**The maximum gap near the Fermi level of point defects in crystals that contain zinc: locating a crystal with a wanted value**

The task is to find which of 14 point defects in crystals that contain zinc has a maximum gap near the Fermi level of 2.19 eV, within 0.10 eV. For this, the maximum gap near the Fermi level of one candidate after another is calculated with r2SCAN, using the unnamed code.

For each candidate, the distance to the site's neighbours has been calculated before. The values are as follows.

```
candidate	crystal structure	defect	mean distance to neighbours (Å)
Zn2Cd2HgS5	R3m	Ga-doped, cell of 40 atoms	2.41
Ba3ZnN2O	P4/mmm	As-doped, cell of 28 atoms	2.18
ZnO	wurtzite	Mo-doped, cell of 36 atoms	1.98
ZnSnF6	R-3	Ga-doped, cell of 32 atoms	1.90
BaZnAsF	P4/nmm	25% Te	2.82
ZnMoO4	P2/c	Cu-doped, cell of 24 atoms	2.08
Zn2GaAgSe4	I-42m	Sn-doped, cell of 32 atoms	2.68
Zn3Al2SnO8	Cm	Ga-doped, cell of 28 atoms	1.93
ZnGa2S4	I-4	N-doped, cell of 35 atoms	1.96
ZnSiN2	I-42d	Mg-doped, cell of 40 atoms	2.06
ZnSnO3	R-3	7.14% Ta	2.01
MgZn4CdO6	Cm	Ga-doped, cell of 24 atoms	1.90
Zn2SeS	P-4m2	Te-doped, cell of 32 atoms	2.59
MgZnO2	P-4m2	Ga-doped, cell of 32 atoms	1.88
```

For point defects in crystals that contain zinc, the distance to the site's neighbours and the maximum gap near the Fermi level have mostly moved in opposite directions in earlier results: a larger distance to the site's neighbours went with a smaller maximum gap near the Fermi level. The next candidate is chosen on this basis.

The first candidate is Ga-doped ZnSnF6, for which a maximum gap near the Fermi level of 4.66 eV is obtained. A larger distance to the site's neighbours should bring the value down, so Te-doped Zn2SeS is chosen, with 2.59 Å. Its result is 2.04 eV. The result lies below the target. For this reason As-doped Ba3ZnN2O is taken next, as its distance to the site's neighbours is smaller (2.18 Å). A value of 0.99 eV is obtained. For As-doped Ba3ZnN2O, the result moved away from the target rather than towards it. It can be seen that distance to the site's neighbours is not the only thing that matters. The search is therefore carried on. A smaller distance to the site's neighbours should bring the value up, so Ga-doped Zn3Al2SnO8 is chosen, with 1.93 Å. Its result is 2.21 eV. The target, 2.19 eV, is met within the tolerance, so the search ends with this crystal after four runs.